The goal is an effective electron mass of 0.27 mₑ, within 0.01 mₑ, among 11 crystals of space group R3m. We calculate candidates one by one with r2SCAN+D4 in the unnamed code.

Previous calculations supply the minimum direct gap for all candidates. We list them here.

| candidate | minimum direct gap (eV) |
|---|---|
| AgBiPI | 1.3 |
| Ga2In5P7 | 1.0 |
| Cd5SeS4 | 1.2 |
| BiSbSe3 | 0.4 |
| CuHClF | 1.5 |
| RbLiBrCl | 5.0 |
| In2SeS | 1.0 |
| Al2AsP | 2.6 |
| Zn5SeS4 | 2.2 |
| RbLiIBr | 4.2 |
| Mg5SeS4 | 3.5 |

For crystals of space group R3m, earlier results link a larger minimum direct gap to a larger effective electron mass in most cases, and we pick candidates accordingly.

1. For BiSbSe3, the first candidate, we get 0.15 mₑ.
2. The result is too low. Next comes Zn5SeS4, whose minimum direct gap is larger at 2.2 eV, and it yields 0.18 mₑ.
3. Since the value is too low, we try Mg5SeS4, which has a larger minimum direct gap (3.5 eV). It gives 0.27 mₑ.

This crystal matches the target of 0.27 mₑ, and the search ends.